**Target effective electron mass of MgSnO2 (Pm): search over pressure**

For MgSnO2 (Pm), the pressure is to be found at which the effective electron mass equals 0.51 mₑ to within 0.01 mₑ. The question is answered by calculations with optB88-vdW, using CP2K. All calculations were performed on structures previously relaxed with PBE+D3(BJ). No settings other than 0, 2.5, 5 and 7.5 GPa were considered in the calculations.

The search is started at 5 GPa, where 0.53 mₑ is obtained. The result lies above the target. To find the direction, a second run is performed at 2.5 GPa, which yields 0.55 mₑ.

By a linear estimate from the last two runs, the target lies at about 7.5 GPa. The run is made at the nearest available setting, 7.5 GPa, and gives 0.51 mₑ. The deviation from the target is within the tolerance. The search was therefore closed.